Goal: a lattice parameter a of 4.0953 Å (within 0.0060 Å) for GaInAs2 (P-4m2), reached by changing the pressure. Calculations were done with revTPSS in VASP. The possible settings were 0, 1.5, 3, 4.5 and 6 GPa, and runs were restricted to these.

Starting at 6 GPa, we obtained 4.0420 Å. Because pressure usually shortens the lattice parameters and the last result was too low, the next setting followed directly: 4.5 GPa. Its run gave 4.0672 Å. A linear estimate from the last two runs gave about 2.8 GPa. At 3 GPa, the nearest available setting, the result was 4.0948 Å. It lay within the tolerance, and the search stopped there.